# Finding a crystal with a set transverse speed of sound among crystals that contain aluminium

The aim is to find, among 11 crystals that contain aluminium, a crystal with a transverse speed of sound of 3.049 km/s, to within 0.100 km/s. Each candidate is calculated in turn with PBEsol in VASP.

Earlier calculations give the volume per atom of each candidate:

```
candidate     structure  volume per atom (Å³)
Al3Sn              Cmmm                  19.2
YSc2AlN4         P4/mmm                  11.5
Al3InAs4          P-43m                  24.1
Al2GaBN4          I-42m                   9.4
Al2Ni      antifluorite                  14.9
Al2NiRu          P4/mmm                  12.5
Rb2KAlF6          Fm-3m                  16.2
AlGaIn2S6         P-6m2                  20.6
Al2InNi3          P-3m1                  12.9
Al3NiRhRu          P4mm                  12.7
AlInO3             Imma                  10.0
```

Within crystals that contain aluminium, earlier results link a larger volume per atom to a lower transverse speed of sound in most cases. I let this steer the search.

The first candidate is Al2NiRu, and its transverse speed of sound comes out as 3.918 km/s.

Above the target, so the next candidate should have a larger volume per atom. Rb2KAlF6, at 16.2 Å³, gives 2.338 km/s.

From a straight line through the two latest results, the target lies near a volume per atom of 14.5 Å³. Al2Ni, with 14.9 Å³, is closest and gives 3.635 km/s.

After three runs, I find no untried candidate with a volume per atom between 14.9 Å³ and 16.2 Å³, which is the range where the results so far and the search rule place the wanted crystal. The closest result was that of Al2Ni, at 3.635 km/s.